We look for the biaxial strain in the (0001) plane at which the density of Si12GeSn (R3m) equals 3.002 g/cm³, allowing a tolerance of 0.007 g/cm³. The answer comes from calculations with PBEsol in VASP 6.6.1. Calculations are available only at the following settings: -1.5, -0.75, 0, +0.75 and +1.5 %.

At 0 %, the starting point, the result is 2.971 g/cm³.

Because stretching a crystal usually lowers its density, a result that is too low tells us which side to search on. The next run uses -0.75 % and gives 3.005 g/cm³.

Since this lies within the tolerance, the search is finished.

If one interpolates between the calculated points, 3.002 g/cm³ itself would be reached near -0.684 %.